Calculations with LDA in CP2K serve to determine the pressure at which GaInTeSe2 (R3m) reaches a lattice parameter a of 3.890 Å, within 0.002 Å. Calculations can be carried out only at the following settings: 0, 1, 2 and 3 GPa.

The search starts at 0 GPa, which gives 3.933 Å. Because pressure usually shortens the lattice parameters, a value that is too high indicates which side to search next. The choice is 1 GPa, giving 3.919 Å. The last two runs, joined by a straight line, put the target near 3.1 GPa. 3 GPa is the closest available setting and gives 3.890 Å. This meets the target of 3.890 Å within the tolerance, and no further runs are needed after three runs.